This report covers a search for the biaxial strain in the (0001) plane that gives MgHf2ZnO6 (R3) a minimum direct gap of 6.65 eV within 0.01 eV, based on HSE06@PBE calculations in GPAW. All structures were first relaxed with r2SCAN and then used as input. The search is confined to -2.4, -1.6, -0.8 and 0 %, since runs are possible at these settings only.

Starting at 0 %, the result is 6.41 eV. With -0.8 %, the next run gives 6.53 eV. This follows from the first run, which used the outermost setting and returned a value that was too low, so only one side of the range was left to search.

A straight line through the last two runs reaches the target at about -1.60 %. The nearest available setting, -1.6 %, gives 6.65 eV. This agrees with the target within tolerance, which ends the search.